The aim is the strain along [110] under uniaxial stress at which CaC2 (I4/mmm) has a band gap of 0.942 eV, within 0.010 eV. Runs with PBEsol+D3 in SIESTA are used to find it. The available settings are limited to -3, -1.5, 0, +1.5 and +3 %.

The run at 0 % comes first and gives 0.885 eV. The value is below the target. To find the direction, a second run is made at -1.5 %, giving 0.818 eV. By a straight line through the two latest values, the target lies at about +1.3 %. At +1.5 %, the nearest setting, the result is 0.943 eV. With 0.943 eV at +1.5 %, the target of 0.942 eV is met after three runs.

The complete sequence of runs is given in the following table.

```
strain (%)  band gap (eV)
0                   0.885
-1.5                0.818
1.5                 0.943
```